Calculations with r2SCAN in GPAW 26.7.0 were used to find the biaxial strain in the (001) plane at which Cu2SnS3 (Cc) has a mean nearest-neighbour distance of 2.3349 Å, within 0.0020 Å. Runs can only be carried out at the following settings: -2.4, -1.2, 0, +1.2 and +2.4 %.

At 0 %, the first run gave 2.3189 Å. Because the result so far was too low and stretching a crystal usually moves its atoms apart, +2.4 % was chosen next. It gave 2.3422 Å. By a linear estimate through the last two runs, about +1.6 % would be needed. At +1.2 %, the nearest setting available, 2.3305 Å was obtained. The target of 2.3349 Å could not be met within the tolerance. It falls between the results for +1.2 % and +2.4 %, two neighbouring settings, and of these +1.2 % is closer, with 2.3305 Å. Interpolating linearly between the two results places the target at about +1.7 %.